Which strain along [010] under uniaxial stress gives TiNbN2 (C2/m) a transverse strain of 0.20 %, allowing 0.04 %? The answer comes from calculations with PBEsol, run in VASP 6.6.1. Runs can only be done at -1.5, -0.75, +0.75 and +1.5 %. Nothing in between is available.

Starting at -1.5 %, the calculation returns 0.45 %. The value so far is too high. Since a crystal that is stretched in one direction usually shrinks across it, the next run moves to +0.75 %, which gives -0.21 %. A straight line through the two latest runs crosses the target at about -0.65 %. The run at -0.75 %, nearest to this, gives 0.22 %. The target of 0.20 % is met within the tolerance, and the search finishes after three runs.